# Search of crystals that contain lead for a given minimum direct gap

The 12 crystals that contain lead are searched for a minimum direct gap of 1.37 eV, within 0.07 eV, by calculating one candidate at a time with r2SCAN in VASP 6.6.1. The volume per atom of each candidate is known from earlier calculations:

| candidate | structure | volume per atom (Å³) |
|---|---|---|
| PbZrO3 | P4mm | 14.57 |
| Mg4PbSe2S3 | I4mm | 21.77 |
| SrTiPb2O6 | P4mm | 14.16 |
| SnPb4Te5 | R-3m | 34.39 |
| LaPb2BiO6 | R-3 | 16.63 |
| PbSbAsO6 | P312 | 13.73 |
| ZrTiSnPb3O9 | Cm | 13.72 |
| Zn2PbTe2Se | Imm2 | 31.81 |
| CdPbSeS | R3m | 24.69 |
| PbTiO3 | cubic perovskite | 12.12 |
| SiGePbO6 | P2 | 17.55 |
| Mg3Pb3Se4S2 | P4mm | 24.71 |

Among crystals that contain lead, those with a larger volume per atom have mostly had a smaller minimum direct gap in earlier results, and the choice of candidates follows this.

First candidate: SiGePbO6, giving 2.20 eV. This is too high, so a crystal with a larger volume per atom comes next: Mg3Pb3Se4S2, with 24.71 Å³. It gives 1.35 eV. This crystal meets the target 1.37 eV within the tolerance and ends the search after two runs.